To find at which strain along [100] under uniaxial stress the mean nearest-neighbour distance of SnSiO4 (Cmmm) comes to 1.849 Å, within 0.001 Å, we ran calculations with rigid-ion Morse in LAMMPS 22 Jul 2025. Calculations can be run only at the following settings: -1, -0.5, 0, +0.5 and +1 %.

A first run at 0 % gives 1.842 Å. With the result too low, the choice of the next setting follows from the fact that stretching a crystal usually moves its atoms apart. Running +0.5 % gives 1.846 Å.

A straight line through the last two runs reaches the target at about +0.87 %. The nearest available setting is +1 %, which gives 1.849 Å. This is within the tolerance, so the search ends here after three runs.